We are looking for a crystal among 12 crystals that contain indium whose formation energy is -1.7506 eV/atom to within 0.0700 eV/atom. The formation energy is calculated for one candidate after another, using PBEsol in VASP. The table below gives the known mean atomic mass of each candidate.

```
candidate    structure  mean atomic mass (u)
GaIn2FeSe6       P-6m2                  82.9
AlIn3P4          P-43m                  61.9
In4B4As3PN4       P3m1                  50.9
ScIn3C3       P6_3/mmc                  60.8
In3Ag5S4            Cm                  84.3
YZr2InN4          Cmmm                  55.3
Y2Sc2InN5           P1                  45.3
Na5In3O4        I4/mmm                  43.6
Sc2Ga2InN5         R3m                  41.4
Ga5In2P7           R3m                  56.8
HfIn2SiO7           Cm                  49.8
GaIn3O6            R32                  51.0
```

Among crystals that contain indium, earlier results show that the formation energy is mostly higher when the mean atomic mass is higher. This guided which candidate we tried. We start with HfIn2SiO7. Its formation energy is -2.4650 eV/atom. That lies below the target, so we move to AlIn3P4, which has a higher mean atomic mass of 61.9 u. The calculation gives -0.2889 eV/atom. If the result changes linearly with the mean atomic mass through the last two points, the target lies at about 53.8 u. We therefore take YZr2InN4, whose mean atomic mass of 55.3 u is the closest left, and get -1.3186 eV/atom. From a linear estimate based on the last two results, a mean atomic mass of about 52.5 u should reach the target. The best match left is GaIn3O6, at 51.0 u, which gives -1.7152 eV/atom. This crystal is therefore the one we set out to find, with -1.7506 eV/atom as the target, and no further candidates needed checking.